We ask which of 8 films with (001) faces that contain boron has a surface energy of 1.45 J/m², within 0.06 J/m². We compute the surface energy for one candidate at a time with PET-MAD-S 1.6 in UPET.

The table gives the mean nearest-neighbour distance of the candidates, taken from earlier calculations.

| candidate | crystal structure | film | mean nearest-neighbour distance (Å) |
|---|---|---|---|
| ScB12(001) | Fm-3m | 7.4 Å | 1.7254 |
| ThRu2B2(001) | Fddd | 10.0 Å | 2.1872 |
| WB(001) | Cmcm | 7.8 Å | 2.0477 |
| TaB(001) | Cmcm | 6.3 Å | 2.0603 |
| Pd3B(001) | Pnma | 9.7 Å | 2.0945 |
| LaB12(001) | Fm-3m | 7.6 Å | 1.7510 |
| ZrB12(001) | Fm-3m | 3.7 Å | 1.7315 |
| Co2MoB4(001) | Immm | 18.5 Å | 1.9207 |

Previous results on films with (001) faces that contain boron indicate that the surface energy is mostly lower where the mean nearest-neighbour distance is larger. The search relies on this trend.

The first candidate is LaB12(001). Its surface energy comes out as 3.04 J/m². Since the value is above the target, we try Pd3B(001), with a larger mean nearest-neighbour distance of 2.0945 Å. This gives 1.48 J/m². This crystal is therefore the one sought, and the search ends.